We have 14 crystals of space group Fmmm and want one whose density is 19.7 g/cm³, give or take 0.7 g/cm³. We calculate the density for one candidate after another with r2SCAN in the unnamed code. The table gives the mean atomic mass of each candidate, which we know from the start:

| candidate | mean atomic mass (u) |
|---|---|
| ZrB2 | 38 |
| Sb | 122 |
| Ni | 59 |
| Sc | 45 |
| Os | 190 |
| C | 12 |
| Y | 89 |
| Pd | 106 |
| S | 32 |
| B | 11 |
| Zn | 65 |
| W | 184 |
| Re | 186 |
| Ti | 48 |

Earlier results for crystals of space group Fmmm show that those with a higher mean atomic mass mostly have a higher density. We use that to pick which candidate to try.

We try Ti first and find 4.3 g/cm³. That is too low, so we pick a crystal with a higher mean atomic mass: Os, at 190 u, which gives 19.9 g/cm³. This crystal fits 19.7 g/cm³, and the search ends here after two runs.